## Matching a target longitudinal speed of sound among crystals of 5 elements

This search uses r2SCAN in GPAW to calculate the longitudinal speed of sound of 14 crystals of 5 elements, one at a time, until one comes to 5.33 km/s within 0.10 km/s.

Earlier calculations already give the volume per atom of each candidate:

```
candidate       structure  volume per atom (Å³)
ZnBeGeSnP4            I-4                 19.96
AlGa2InAsP3            Pm                 22.37
ZnCdHg2SeS3          Pmm2                 24.92
NaSrLiGeS4            I-4                 22.34
ZnAlCdAgS4            I-4                 21.72
Ga2AgAsSeS         C222_1                 23.18
In2CdSnAs2P2         Fmm2                 26.88
Cd2GeSnAsP3            P1                 24.58
Na2HgSnSe3S            Cm                 27.38
Al4Cu2AsPSe4         C222                 21.71
ZnBeGaCuS4            I-4                 17.77
Zn3Al3As2PS3           Cm                 20.81
Na2CdSnSe3S            Cm                 29.51
Al2GaCd3As3Se3         Cm                 25.42
```

The choice is guided by a trend seen earlier for crystals of 5 elements: those with a larger volume per atom tend to have a lower longitudinal speed of sound. For the first candidate, Na2HgSnSe3S, the calculated longitudinal speed of sound is 2.64 km/s. That is too low, so a crystal with a smaller volume per atom is next: ZnBeGeSnP4, whose volume per atom is 19.96 Å³. It gives 6.18 km/s. The last two results, taken on a straight line, suggest a volume per atom of roughly 21.74 Å³. Nearest to that among the rest is ZnAlCdAgS4 (21.72 Å³), giving 4.90 km/s. A straight line through the last two results puts the target at a volume per atom of about 21.13 Å³. Of the crystals left, Zn3Al3As2PS3 comes nearest, at 20.81 Å³, and gives 6.02 km/s. By a straight line through the two latest points, the target corresponds to a volume per atom of about 21.37 Å³. We pick Al4Cu2AsPSe4, at 21.71 Å³, and get 5.40 km/s. That is a match, which ends the search after five runs.